Our task concerns V2H (I4_1/amd). We look for the biaxial strain in the (100) plane at which its strain normal to the plane is 1.399 %, within 0.200 %. The calculations use PET-MAD-S 1.6 and run in UPET 0.3.1. Only the following settings can be chosen for a run: -2, -1, +1 and +2 %.

First we try +2 %. We obtain -1.623 %.

The current value is too low. Here the physics helps, since a crystal that is stretched in a plane usually gets thinner across it. The next setting is therefore -1 %. It gives 0.734 %.

Let us use a straight line through the last two results. It suggests about -1.8 %. The closest setting we can run is -2 %. The result there is 1.456 %.

The result is close enough to the target of 1.399 %. We can stop the search now.

Here are all the runs from this text, one per row, in the order they were made.

```
strain (%)	normal strain (%)
2	-1.623
-1	0.734
-2	1.456
```